Picking a crystal with a given minimum direct gap from crystals that contain antimony

Goal: among 11 crystals that contain antimony, find one whose minimum direct gap is 3.02 eV, allowing 0.10 eV either way. We run PBEsol in SIESTA 5.4.2 for one candidate at a time. Before these calculations, all structures were relaxed with r2SCAN.

The table below gives the mean atomic mass of each candidate, which is known beforehand.

| candidate | mean atomic mass (u) |
|---|---|
| NaSb3H2O9 (P-1) | 35.62 |
| ScAl2GaSb4 (Cm) | 81.96 |
| NbAl2SbO8 (Cm) | 33.05 |
| Mg2Ge2Sb3P (C2) | 73.77 |
| B2SbAs (R3m) | 54.58 |
| Al5GaSb6 (P3m1) | 77.93 |
| Al2SbP (P3m1) | 51.67 |
| Al4SbP3 (Amm2) | 40.33 |
| SrCaGaSbO6 (I-4) | 41.52 |
| NbSbO4 (P2_1/c) | 46.44 |
| Sc2NbSbO8 (Cm) | 36.05 |

In earlier results for crystals that contain antimony, the crystals with a smaller minimum direct gap were mostly the ones with a higher mean atomic mass, so we use the mean atomic mass to guide the search.

1. The first candidate, Mg2Ge2Sb3P, gives 0.48 eV.
2. Too low, so the next candidate should have a lower mean atomic mass. We take NbAl2SbO8 (33.05 u) and get 3.02 eV.

The result falls inside the tolerance, so this crystal is the one we were after.